# Picking a crystal with a set effective electron mass from crystals of four elements

To find a crystal among 13 crystals of four elements with an effective electron mass of 0.27 mₑ (within 0.06 mₑ), I calculated candidates one at a time using r2SCAN in VASP. From earlier calculations, the minimum direct gap of each candidate is already known:

<table>
<tr><th>candidate</th><th>structure</th><th>minimum direct gap (eV)</th></tr>
<tr><td>Al3BAs2P2</td><td>Pm</td><td>0.98</td></tr>
<tr><td>LaNbSn2O6</td><td>R-3</td><td>2.78</td></tr>
<tr><td>Hf2TiSiO8</td><td>I-4m2</td><td>4.20</td></tr>
<tr><td>Mg2Cd6Se5S3</td><td>Cm</td><td>1.48</td></tr>
<tr><td>Sr2NbBiO6</td><td>I4/m</td><td>2.46</td></tr>
<tr><td>Si5Ge2SnC4</td><td>R3</td><td>0.96</td></tr>
<tr><td>GaAg2BiO4</td><td>P-3m1</td><td>1.99</td></tr>
<tr><td>YScInN3</td><td>Cm</td><td>1.73</td></tr>
<tr><td>K4CdAsP</td><td>R3m</td><td>1.15</td></tr>
<tr><td>CsYHgSe3</td><td>Cmcm</td><td>1.84</td></tr>
<tr><td>Ca3HfTi2O9</td><td>P-3m1</td><td>2.97</td></tr>
<tr><td>Sr3Ti2SnO9</td><td>P4/mmm</td><td>2.65</td></tr>
<tr><td>CaMgC2O6</td><td>R-3</td><td>6.16</td></tr>
</table>

Among crystals of four elements, a larger minimum direct gap mostly goes with a larger effective electron mass, at least in earlier results. That is a useful guide here.

I began with CaMgC2O6 and got an effective electron mass of 1.84 mₑ. That is too high, so a crystal with a smaller minimum direct gap comes next: CsYHgSe3, whose minimum direct gap is 1.84 eV. It gives 0.27 mₑ. It falls within the tolerance, so the crystal has been found.